Using the unnamed code with r2SCAN+rVV10, we determined which biaxial strain in the (0001) plane brings the maximum zone-centre phonon frequency without LO shift of Ga2TeSe (P6_3mc) to 295 cm⁻¹, allowing a deviation of 1 cm⁻¹. Runs are available at -3, -1.5, 0, +1.5 and +3 % and at no other settings.

A calculation at +1.5 % gives a value of 290 cm⁻¹. The result is under the target. A second calculation at 0 %, performed to find out which direction to follow, gives 295 cm⁻¹. This meets the target within the tolerance, and the search is therefore complete.